**Search over pressure for a chosen lattice parameter a of NbW2CN2 (P3m1)**

Target: a lattice parameter a of 3.104 Å for NbW2CN2 (P3m1), within 0.002 Å. Setting varied: pressure. Each run is calculated with PET-OMat-S in UPET. The set of permitted settings is limited to 0, 2, 4 and 8 GPa.

The initial run is made at 4 GPa and gives 3.094 Å. 0 GPa is chosen next because the value is too low and pressure usually shortens the lattice parameters. The calculation returns 3.116 Å. From the last two runs, a linear estimate places the target at about 2.2 GPa. At 2 GPa, the nearest setting available, the result is 3.105 Å. This value is close enough to the target, and the search stops here.